# Looking through films with (11-20) faces for a set value of surface energy

The question is which of 12 films with (11-20) faces has a surface energy of 0.931 J/m², to within 0.100 J/m². The surface energy is calculated for one candidate at a time with r2SCAN in the unnamed plane-wave code. Earlier calculations give the following values of mean nearest-neighbour distance for the candidates.

```
candidate,crystal structure,film,mean nearest-neighbour distance (Å)
SrCuAs(11-20),P6_3/mmc,8.4 Å,2.58
TiNbCN(11-20),R3m,9.2 Å,2.07
TiMo3C2N2(11-20),P-3m1,7.1 Å,2.07
Zn4HgTe2Se3(11-20),R3m,8.3 Å,2.49
Zn2BeSe2S(11-20),P3m1,9.5 Å,2.25
MgZnHgTe3(11-20),P3m1,11.2 Å,2.69
YAlO3(11-20),R-3c,10.6 Å,1.93
AlInP2(11-20),R3m,6.0 Å,2.41
GaAlN2(11-20),P3m1,9.5 Å,1.86
InGaZnO4(11-20),R3m,8.2 Å,1.94
Zn2BeTeSe2(11-20),P3m1,8.0 Å,2.33
Ge2Sn3C(11-20),P3m1,4.1 Å,2.35
```

The choice is steered by earlier results for films with (11-20) faces, in which mean nearest-neighbour distance and surface energy mostly move in opposite directions, a larger mean nearest-neighbour distance going with a lower surface energy.

1. We begin with TiMo3C2N2(11-20). Its surface energy is calculated as 3.113 J/m².
2. That is too high, so a crystal with a larger mean nearest-neighbour distance is next: SrCuAs(11-20), whose mean nearest-neighbour distance is 2.58 Å. It gives 0.944 J/m².

That matches the target of 0.931 J/m². Search closed after two runs.